## Pressure required for a target band gap in CdTe (zinc blende)

This search determines the pressure that gives CdTe (zinc blende) a band gap of 1.200 eV within 0.020 eV. Each run is an r2SCAN+D4 calculation in VASP 6.6.1. The available settings are limited to 0, 2, 4 and 8 GPa.

The search begins at 8 GPa, which gives 1.657 eV. The first run used the setting at one end of the range. Its value was too high. Only settings on one side are left, so 4 GPa is next. It gives 1.460 eV.

From a straight line through the two latest points, the target lies at about -1.3 GPa. At 0 GPa, the nearest setting, the result is 1.198 eV. The result lies close enough to the target of 1.200 eV, so no further run is needed.